### Searching crystals that contain bismuth for a target formation energy

We look for a crystal among 11 crystals that contain bismuth with a formation energy of -2.11 eV/atom. A result within 0.10 eV/atom counts. Each candidate is calculated on its own with SevenNet-l3i5 in SevenNet 0.13.0. We already have the mean nearest-neighbour distance for each candidate from earlier calculations. Here they are.

| candidate | structure | mean nearest-neighbour distance (Å) |
|---|---|---|
| LuPtBi | half-Heusler | 2.89 |
| InNi6SnBiSb | Pmm2 | 2.52 |
| Lu2YBiO6 | P4/mmm | 2.26 |
| V4Fe4Bi3As | P-43m | 2.49 |
| K2Pb3Bi | R-3m | 3.55 |
| Ca2TaBiO6 | I4/m | 2.13 |
| Pt4Bi7Sb | R3 | 2.78 |
| YAl2BiO6 | I-42m | 2.01 |
| DyPtBi | half-Heusler | 2.92 |
| Ba6Na2BiSbO12 | R-3 | 2.30 |
| LiBi | R-3m | 3.06 |

I used a trend from earlier results for crystals that contain bismuth. In these, a larger mean nearest-neighbour distance mostly comes with a higher formation energy.

Our first candidate is Pt4Bi7Sb, with a calculated formation energy of -0.27 eV/atom. The value is too high, so the next crystal needs a smaller mean nearest-neighbour distance. We try YAl2BiO6 (2.01 Å) and get -2.65 eV/atom. We draw a straight line through the last two results. It meets the target at a mean nearest-neighbour distance of about 2.18 Å. The nearest remaining crystal is Ca2TaBiO6 (2.13 Å). Its result is -2.45 eV/atom. Fitting a straight line to the last two results, we expect the target at a mean nearest-neighbour distance of about 2.33 Å. The best match left is Ba6Na2BiSbO12, with 2.30 Å. This gives -2.18 eV/atom. That matches the target of -2.11 eV/atom within the tolerance. The search ends with this crystal.